## Reaching a target band gap in SrF2 (fluorite) by adjusting the biaxial strain in the (001) plane

Using SCAN in GPAW, we look for the biaxial strain in the (001) plane that brings the band gap of SrF2 (fluorite) to 7.256 eV, with a tolerance of 0.010 eV. Before these calculations, all structures were relaxed with PBE. The available settings are limited to 0, +0.5, +1 and +1.5 %.

Starting at 0 %, the result is 7.322 eV.

The value from the first run, made at one end of the range of settings, is too high. The remaining candidates all lie on one side of it. Taking +0.5 % next, we get 7.259 eV. This is close enough to the target, and no further runs are needed.